## Searching crystals that contain oxygen for a wanted elastic constant C33

We look for an elastic constant C33 of 242.9 GPa, within 6.0 GPa, among 10 crystals that contain oxygen. The elastic constant C33 is calculated with WC in SIESTA 5.4.2, one candidate at a time. From earlier calculations, each candidate has a known volume per atom. The table collects them.

| candidate | structure | volume per atom (Å³) |
|---|---|---|
| Na7AgO4 | R-3m | 20.08 |
| TiPb2O4 | I4/mmm | 13.96 |
| Sr3ZrTi2O9 | P-3m1 | 12.57 |
| Sr2NbPbO6 | P4/mmm | 14.86 |
| TiZn2PbO6 | R3 | 11.27 |
| AlBiO3 | R-3c | 10.84 |
| Sr2TiO4 | I4/mmm | 13.47 |
| SnO2 | rutile | 12.58 |
| ZnO | P4_2/mnm | 12.35 |
| HfO2 | P4_2/nmc | 10.90 |

Earlier results for crystals that contain oxygen link the two properties the opposite way: a larger volume per atom mostly comes with a lower elastic constant C33. This holds for crystals that contain oxygen, and we use it to guide the choice. First candidate: Na7AgO4. Its elastic constant C33 is 50.3 GPa. This is too low, so we go to a crystal with a smaller volume per atom. That is Sr2NbPbO6, with 14.86 Å³. Its result is 242.9 GPa. So the search ends here, after two runs. This is the crystal we wanted.